Lattice parameter a of KSb2 (C2/m) as a function of share of K replaced by Sr

Target: a lattice parameter a of 13.153 Å within 0.030 Å for KSb2 (C2/m). Variable: share of K replaced by Sr. Calculations: SevenNet-l3i5, SevenNet 0.13.0. The admissible settings are 0, 8.33, 16.67 and 25 %, and no others.

First run, at 25 %: 12.944 Å. Since the first run already sat at an end of the range and came out too low, every remaining candidate lies on one side of it. Next: 16.67 %. Result: 13.133 Å. That meets the target of 13.153 Å within the tolerance, so no further run is needed.